Finding the pressure at which CdPbS2 (P3m1) attains a chosen mean nearest-neighbour distance

At what pressure does CdPbS2 (P3m1) reach a mean nearest-neighbour distance of 2.618 Å, within 0.003 Å? I addressed this with a series of r2SCAN calculations in VASP 6.6.1. Calculations can be carried out only at the following settings: 0, 1, 2, 3 and 4 GPa.

The first run, at 3 GPa, gave 2.570 Å. It is known that pressure usually brings the atoms closer together. As my value so far was too low, I moved to 1 GPa, where the calculation gave 2.600 Å. A straight line through the last two runs reaches the target at about −0.2 GPa. The nearest available setting is 0 GPa, which gave 2.617 Å. This lies within the tolerance around the target of 2.618 Å, so I ended the search after three runs.